At what share of Hf replaced by Ti is the density of ZrHf3O8 (I-42m) equal to 7.833 g/cm³, within 0.200 g/cm³? PBE calculations in GPAW give the answer. Runs are possible only at the following settings: 0, 33.3, 66.7 and 100 %.

Starting at 66.7 % gives 6.258 g/cm³. This falls short of the target. To find the direction, a second run is made at 100 %. The result is 4.768 g/cm³. A linear estimate from the last two runs puts the target near 32 %. The closest setting, 33.3 %, gives 7.723 g/cm³. That result is close enough to 7.833 g/cm³. The search stops after three runs.